Goal: a band gap of 2.2 eV, within 0.1 eV, among 12 crystals of space group Cm. The band gap comes from G0W0@PBE calculations in VASP, one candidate at a time. All structures had first been relaxed using PBEsol. The mean atomic mass of each candidate is already known and is listed below.

```json
[
  {"candidate": "Al4As3P", "mean atomic mass (u)": 45},
  {"candidate": "Ga4As3P", "mean atomic mass (u)": 67},
  {"candidate": "LiGaSeS", "mean atomic mass (u)": 47},
  {"candidate": "Al2Ga2As3P", "mean atomic mass (u)": 56},
  {"candidate": "Al4SbAs3", "mean atomic mass (u)": 57},
  {"candidate": "NaAsSe2", "mean atomic mass (u)": 64},
  {"candidate": "BaSrTi2O6", "mean atomic mass (u)": 42},
  {"candidate": "GaAlP2", "mean atomic mass (u)": 40},
  {"candidate": "AlGa2SbP2", "mean atomic mass (u)": 58},
  {"candidate": "YAlGaN3", "mean atomic mass (u)": 38},
  {"candidate": "HfGeSn2N4", "mean atomic mass (u)": 68},
  {"candidate": "Ge3SnTe4", "mean atomic mass (u)": 106}
]
```

The choice is guided by earlier results for crystals of space group Cm. In these, crystals with a higher mean atomic mass mostly have a smaller band gap.

1. I start with YAlGaN3, which gives 3.5 eV.
2. That is too high, so the next candidate should have a higher mean atomic mass: NaAsSe2, with 64 u. It gives 1.2 eV.
3. The last two results, on a straight line, call for a mean atomic mass near 53 u. Al2Ga2As3P comes closest with 56 u and gives 1.9 eV.
4. The result is below the target. I turn to a crystal with a lower mean atomic mass, LiGaSeS (47 u), which gives 1.4 eV.
5. The result for LiGaSeS moved away from the target, against the rule of thumb, so mean atomic mass is not all that matters. The search continues. Since the value is too low, a lower mean atomic mass is needed. GaAlP2 has 40 u and gives 2.2 eV.

This is the crystal that was looked for, so the search ends here.